**Screening crystals of space group Cm by mean nearest-neighbour distance**

Here we go through 15 crystals of space group Cm, calculating the mean nearest-neighbour distance of one at a time with rVV10 in the unnamed code, until one reaches 2.4717 Å within 0.0500 Å.

For guidance, the table below gives the known mean atomic mass of each candidate.

| candidate | mean atomic mass (u) |
|---|---|
| NbMoSe4 | 84 |
| NaCNO | 16 |
| ZrTiSe2S2 | 60 |
| Zn5Ge3O8 | 42 |
| Sn2Pb2Te3Se3 | 127 |
| AlB2PN2 | 18 |
| NbMoTe4 | 117 |
| Sb4TeSe5 | 101 |
| Hf2TeSe3 | 120 |
| Fe2P2Se3S3 | 51 |
| NbMoS4 | 53 |
| VPtSnS6 | 62 |
| GeSn2Sb6Te9S3 | 109 |
| Bi2TeSe2 | 141 |
| W2Te3S | 130 |

For crystals of space group Cm, earlier results suggest that the mean atomic mass and the mean nearest-neighbour distance tend to rise together. That helps in choosing which candidate to try.

1. First we calculate Zn5Ge3O8 and obtain 1.9504 Å.
2. The result is below the target. Next is NbMoSe4, with a higher mean atomic mass of 84 u, which gives 2.5897 Å.
3. A straight line through the last two results puts the target at a mean atomic mass of about 76 u. Of the crystals left, VPtSnS6 comes nearest, at 62 u, and gives 2.4385 Å.

This crystal meets the target of 2.4717 Å, so the search stops after three runs.